# Identifying a crystal among films that contain platinum with a required maximum atomic spin moment

Among 12 films that contain platinum, a crystal with a maximum atomic spin moment of 2.998 μB, within 0.090 μB, is sought. The candidates are calculated individually with PBEsol in Quantum ESPRESSO 7.5.

For each candidate, the density of states near the Fermi level has already been calculated. These values are as follows.

```
candidate,crystal structure,film,DOS within 0.2 eV of the Fermi level (states/eV per atom)
VPt3(100),I4/mmm,7.7 Å,1.131
CoCuPt(11-20),P3m1,6.6 Å,1.054
NiPt(11-20),R-3m,5.4 Å,1.792
Fe3Ni2Pt(100),Pmma,7.3 Å,0.998
NiPt2(0001),CdI2 type,19.4 Å,1.496
NiPt2Ir(010),–,"8 Å, Ni at the surface",1.431
MnAlPt(11-20),P6_3/mmc,4.3 Å,0.903
FePt(110),P4/mmm,9.5 Å,0.874
Co2CuPt(110),Pmmm,4.2 Å,1.066
Ni2Pt(10-11),P-3m1,8.5 Å,1.595
Ni4PdPt(110),–,"8 Å, Pd at the surface",1.678
Fe2Ni3Pt3(111),–,"8 Å, Pt at the surface",0.737
```

Among films that contain platinum, a higher density of states near the Fermi level has in earlier results mostly gone together with a smaller maximum atomic spin moment. The search makes use of this tendency. Ni2Pt(10-11) is calculated first. Its maximum atomic spin moment is 0.860 μB. The last value being too low, FePt(110) follows, with a lower density of states near the Fermi level of 0.874 states/eV per atom. It returns 3.142 μB. Drawing a straight line through the last two points gives a density of states near the Fermi level of approximately 0.919 states/eV per atom. Among the candidates not yet calculated, MnAlPt(11-20) (0.903 states/eV per atom) is nearest, and it gives 3.574 μB. For MnAlPt(11-20), the result departs from the target despite the trend, which indicates that factors other than density of states near the Fermi level play a part. The search goes on. Since the value exceeds the target, the next candidate has a higher density of states near the Fermi level. This is Co2CuPt(110) (1.066 states/eV per atom), which yields 1.927 μB. On a linear estimate from the last two results, a density of states near the Fermi level of roughly 0.960 states/eV per atom is required. The nearest remaining candidate is Fe3Ni2Pt(100), at 0.998 states/eV per atom, which yields 3.039 μB. With this result inside the tolerance, the crystal is identified and the search stops.